Here's the question. We have 12 crystals of space group P-4m2. Which one has a minimum direct gap of 2.17 eV, within 0.08 eV? We calculate the minimum direct gap with PBE in FLEUR MaX-R8.1, one candidate at a time. Before these runs, the structures had already been relaxed, using LDA. Here's the mean atomic mass of each candidate. That part is known already.

| candidate | mean atomic mass (u) |
|---|---|
| ZrHfSe4 | 98 |
| Al3GaSb4 | 80 |
| CdZnS2 | 60 |
| Ga4AsP3 | 56 |
| LaNbO4 | 49 |
| ZnCdTe2 | 108 |
| Hf3SnO8 | 65 |
| YNbO4 | 41 |
| Al2AsP | 40 |
| ZrHfS4 | 66 |
| ZrHfO4 | 56 |
| LuNbO4 | 55 |

Here is a useful trend. Among crystals of space group P-4m2, when the mean atomic mass is higher, the minimum direct gap is mostly smaller. Earlier results show this. We follow it.

1. The first run is Ga4AsP3, and it gives 1.48 eV.
2. The value is too low, so we move to a lower mean atomic mass. We take YNbO4 (41 u) and get 2.18 eV.

Good. This is the crystal we wanted.